**Searching crystals that contain selenium for a target formation energy**

The search covers 14 crystals that contain selenium and looks for a formation energy of -0.4040 eV/atom ± 0.0400 eV/atom. Each candidate gets its own PET-OMat-S calculation in UPET 0.3.1. Already known for each candidate is the mean atomic mass, listed here:

```
candidate	mean atomic mass (u)
Pr3BePSe4 (P-43m)	86.51
Y3Au3Se5S (R3)	107.05
Na8SeS3 (Pm-3m)	29.92
Au2GeSe3 (Imm2)	117.25
Hg4TeSeS2 (Amm2)	134.13
Zn8Te3SeS4 (P3m1)	69.57
MgCd4Hg3Se4S4 (P3m1)	94.99
Zn2Hg2SeS3 (P3m1)	88.39
TeSe (P4/mmm)	103.29
Rb2Li2SeS (Pmm2)	49.31
PtTeSe (P3m1)	133.88
Cd2Hg2Te3Se (P3m1)	135.97
Mg4CdSe5 (I-4m2)	60.45
KGdIr2Se6 (P4/mmm)	105.46
```

In crystals that contain selenium, a higher mean atomic mass usually comes with a higher formation energy, according to earlier results. The search relies on this. We start with Y3Au3Se5S. Its formation energy comes out as -1.0475 eV/atom. Since the value is too low, we choose Cd2Hg2Te3Se, whose mean atomic mass is higher at 135.97 u. Its result is -0.3084 eV/atom. By a straight line through the last two results, the target lies near a mean atomic mass of 132.23 u. Closest among those left is PtTeSe with 133.88 u, and it gives -0.4023 eV/atom. The result matches the target of -0.4040 eV/atom within the tolerance. This is the crystal the search looks for.